### Picking a crystal from crystals that contain strontium by its maximum zone-centre phonon frequency without LO shift

Which of 13 crystals that contain strontium has a maximum zone-centre phonon frequency without LO shift of 626 cm⁻¹, within 20 cm⁻¹? We calculate the maximum zone-centre phonon frequency without LO shift one candidate at a time with r2SCAN in VASP. For each candidate, the mean nearest-neighbour distance from earlier calculations is listed here.

```
candidate                  mean nearest-neighbour distance (Å)
Sr2TiO4 (I4/mmm)                                         2.112
SrAl2Bi2 (P6_3/mmc)                                      2.839
SrSi2 (P4_132)                                           2.684
SrAlSn (P6_3/mmc)                                        2.949
BaSrTiSnO6 (Pmmm)                                        2.155
SrHfSb2S2 (P4mm)                                         2.750
SrAgO2 (P4/mmm)                                          2.249
Sr2CaSe3 (P-3m1)                                         3.067
SrTaO3 (cubic perovskite)                                2.186
SrClF (P4/nmm)                                           2.698
SrAlGeH (P3m1)                                           2.116
SrAuBi (P6_3/mmc)                                        3.058
SrPbO3 (cubic perovskite)                                2.294
```

Earlier results for crystals that contain strontium point to a trend. A larger mean nearest-neighbour distance mostly comes with a lower maximum zone-centre phonon frequency without LO shift, so we pick candidates accordingly.

For SrSi2, the first crystal calculated, the maximum zone-centre phonon frequency without LO shift is 408 cm⁻¹.

Because the result is too low, SrAgO2 is calculated next. Its mean nearest-neighbour distance of 2.249 Å is smaller, and it yields 560 cm⁻¹.

That's too low, so next is a crystal with a smaller mean nearest-neighbour distance: BaSrTiSnO6, at 2.155 Å. It gives 768 cm⁻¹.

Drawing a straight line through the two latest results gives a mean nearest-neighbour distance of about 2.219 Å. We take SrTaO3, at 2.186 Å the closest of those left, and get 631 cm⁻¹.

This crystal meets the target, and the search ends after four runs.